Screening crystals that contain nickel for a given volume per atom

Which of 10 crystals that contain nickel has a volume per atom of 13.670 Å³, within 0.300 Å³? The volume per atom is calculated for one candidate at a time with WC in GPAW 26.7.0. Below, the mean atomic mass is listed for each candidate. These values are already known.

| candidate | structure | mean atomic mass (u) |
|---|---|---|
| MnNi2Sb | Heusler | 73.5 |
| NiRu | CsCl type | 79.9 |
| TiNiSi | half-Heusler | 44.9 |
| MgNi2Sn | Heusler | 65.1 |
| NiAg | P4/mmm | 83.3 |
| NiSi | Pmmn | 43.4 |
| NiCu2Ag | F-43m | 73.4 |
| FeNi | P4/mmm | 57.3 |
| InNiSn | half-Heusler | 97.4 |
| LuNiBi | half-Heusler | 147.5 |

Within crystals that contain nickel, earlier results link a higher mean atomic mass to a larger volume per atom in most cases. This points the search to the next candidate.

We begin with NiCu2Ag. Its volume per atom comes out as 12.592 Å³.

The last value is too low. A higher mean atomic mass points to NiAg, at 83.3 u, which gives 13.561 Å³.

This crystal is therefore the one sought, and the search ends after two runs.